This search determines the pressure that brings the density of Si5Ge (P3m1) to 2.904 g/cm³, within 0.006 g/cm³. Calculations use PET-MAD-S 1.6 and are performed in UPET. Runs are available only at the following settings: 0, 1, 2, 3 and 4 GPa.

Starting at 2 GPa, the result is 2.934 g/cm³. As pressure raises the density, a value that is too high indicates on which side to continue. The next run uses 0 GPa and yields 2.868 g/cm³. A straight line through the last two runs reaches the target at about 1.1 GPa. The nearest available setting is 1 GPa, which gives 2.902 g/cm³. This value lies within the tolerance around the target of 2.904 g/cm³, so the search stops here.